For MgZnO2 (R-3m), the biaxial strain in the (0001) plane is sought at which the minimum direct gap equals 2.92 eV within 0.03 eV. The search uses PBE+D3(BJ) as implemented in SIESTA. The set of permitted settings is limited to 0, +1.5, +3 and +4.5 %, and any run must use one of these.

The search begins at +4.5 %, where the value is 2.36 eV.

The first run was made at one end of the range of settings, and its value came out too low. Only settings on one side of it therefore remain, so +3 % was run next, giving 2.64 eV.

Fitting a straight line to the last two results puts the target at roughly +1.5 %. The closest setting that can be used is +1.5 %, and it gives 2.84 eV.

Continuing in the same direction, since the last step did not go far enough, a run at 0 % gives 2.94 eV.

This falls within tolerance, so the search is complete after four runs.